The target is a band gap of 2.960 eV for TiSiO4 (P2), with a tolerance of 0.100 eV. We vary the share of Ti replaced by Sn and calculate each setting with PBEsol in the unnamed code. Keep in mind that calculations can be run only at 0, 33.3, 66.7 and 100 %, so the answer has to be one of these settings.

A first run at 33.3 % yields 3.666 eV. Too high so far. We need a second point to see the trend, and a run at 0 % gives 4.034 eV.

A linear estimate from the last two runs puts the target near 97 %. We run at 100 %, the closest setting available, and get 2.696 eV. From the last two runs, a linear estimate gives about 80 %. At 66.7 %, the nearest available setting, the result is 3.394 eV. The search ends without a match. The target of 2.960 eV falls between the results for 66.7 % and 100 %, which are neighbours among the available settings, yet both miss it by more than the tolerance. Of the two, 100 % comes closest at 2.696 eV. Interpolating linearly, the target would be reached at about 87 %.